Which of these 14 films that contain tin has a surface energy of 0.73 J/m², to within 0.03 J/m²? We work through them one at a time with MACE-MPA-0 in MACE 0.3.16.

For each candidate, the mean nearest-neighbour distance is known from earlier calculations and is given in the following table.

```
candidate          crystal structure    film  mean nearest-neighbour distance (Å)
Ag3SnP7(010)                  P2_1/m   5.5 Å                                2.284
CuAuSn(100)                   I4/mmm   6.1 Å                                2.710
CdSnAs2(11-20)                  R-3m   6.0 Å                                2.672
Cs2SnI4Br2(110)                 Imm2   6.9 Å                                3.035
ZnSnO3(0001)                     R-3  18.7 Å                                2.031
ZnSnSb2(110)                   I-42d   6.7 Å                                2.697
SrSnP(001)                    P4/nmm   8.9 Å                                2.682
Cu3Sn(100)                      Pmmn   6.5 Å                                2.640
Si3Ge2SnC2(11-20)               P3m1   5.4 Å                                2.070
Mg3Sn(0001)                 P6_3/mmc   7.7 Å                                3.160
Sr2TiSnO6(100)                  I4/m   8.5 Å                                2.059
HfSnO4(001)                   P2_1/c   8.1 Å                                2.030
SnSiO4(100)                      I-4   5.3 Å                                1.715
Ni3Sn4(110)                     C2/m   7.6 Å                                2.575
```

Among films that contain tin, a larger mean nearest-neighbour distance mostly goes with a lower surface energy, according to earlier results. This tells us where to look first.

We start with CuAuSn(100), which gives 0.67 J/m². To bring the value up we choose a smaller mean nearest-neighbour distance: CdSnAs2(11-20) has 2.672 Å and gives 0.46 J/m². With CdSnAs2(11-20) we went further from the target instead of closer. The mean nearest-neighbour distance clearly does not decide everything, but we continue. Since we fell short, we look for a smaller mean nearest-neighbour distance. Ag3SnP7(010), at 2.284 Å, gives 0.52 J/m². That is too low, so next we take a crystal with a smaller mean nearest-neighbour distance: HfSnO4(001), whose mean nearest-neighbour distance is 2.030 Å. It gives 1.36 J/m². A linear estimate from the last two results points to a mean nearest-neighbour distance of about 2.220 Å. The closest remaining candidate is Si3Ge2SnC2(11-20), at 2.070 Å. It gives 0.73 J/m². This is within the tolerance, so the search ends with this crystal after five runs.